Search over strain along [001] under uniaxial stress for the target uniaxial stress of Mg3Zn2O5 (C2/m)

Runs with PBEsol in VASP determine at which strain along [001] under uniaxial stress the uniaxial stress of Mg3Zn2O5 (C2/m) equals −8.818 GPa, within 0.900 GPa. Only the settings -3, -1.5, +1.5 and +3 % are available for runs.

The first run, at +3 %, gives 8.607 GPa. Because more stretching needs more tensile stress, a result that is too high points to −1.5 % as the next setting. That run gives −4.260 GPa. A linear estimate from the last two runs puts the target near −3.1 %. We run at −3 %, the closest available setting, and obtain −8.460 GPa. With the result inside the tolerance around the target of −8.818 GPa, the search finishes after three runs.

The table below gives each run in turn, in the order in which it was made.

```
strain (%),uniaxial stress (GPa)
3,8.607
-1.5,-4.260
-3,-8.460
```